**Screening films with (11-20) faces by electron affinity**

Which of these 14 films with (11-20) faces reaches an electron affinity of 4.86 eV, to within 0.05 eV? To find out, we run LDA calculations in VASP, one crystal after another. Before these calculations, the crystal structures had been relaxed with PBE.

Here is the band gap for each candidate, as found in earlier calculations.

| candidate | crystal structure | film | band gap (eV) |
|---|---|---|---|
| CaAl2GaAs(11-20) | P3m1 | 4.2 Å | 0.6 |
| Bi(11-20) | R-3m | 6.9 Å | 0.2 |
| AlBAs2(11-20) | R3m | 16.7 Å | 0.2 |
| BeSnAs2(11-20) | R3m | 4.0 Å | 0.8 |
| GeSn3(11-20) | P3m1 | 4.5 Å, H-capped | 2.1 |
| ZnSiN2(11-20) | P3m1 | 6.2 Å | 1.3 |
| MgZnO2(11-20) | P3m1 | 6.6 Å | 2.1 |
| AlN(11-20) | wurtzite | 9.4 Å | 2.9 |
| MgCdTe2(11-20) | R3m | 9.3 Å | 1.7 |
| LiBC(11-20) | P6_3/mmc | 5.5 Å | 0.8 |
| AlIn2As3(11-20) | P3m1 | 6.4 Å | 0.5 |
| Al2InP3(11-20) | P3m1 | 4.0 Å | 2.1 |
| MgSiO3(11-20) | R3c | 9.8 Å | 3.3 |
| TiSi3C4(11-20) | P3m1 | 6.3 Å | 1.0 |

Among films with (11-20) faces, a larger band gap has mostly gone with a smaller electron affinity in earlier results, and the search uses this to choose candidates. The first candidate is MgZnO2(11-20), and its electron affinity comes out at 4.01 eV. That is too low, so we move to a crystal with a smaller band gap: AlIn2As3(11-20), at 0.5 eV. It gives 4.83 eV. The result lies within the tolerance, which makes this crystal the answer.